Finding the biaxial strain in the (100) plane at which ReW (Cmmm) reaches a target volume per atom

Calculations with PBE in SIESTA are used to find the biaxial strain in the (100) plane at which the volume per atom of ReW (Cmmm) equals 15.818 Å³ within 0.030 Å³. The choice is limited to -2, -1, 0, +1 and +2 %, since calculations are possible at these settings and at no others.

The first run, at 0 %, gives 15.663 Å³. It is known that stretching a crystal usually gives it more volume. Because the current value is too low, the next run used +2 % and obtained 15.936 Å³. A linear estimate puts the target at roughly +1.1 %, so the next run is at +1 %, the closest setting. It gives 15.807 Å³. That result is within the tolerance, and the search stops after three runs.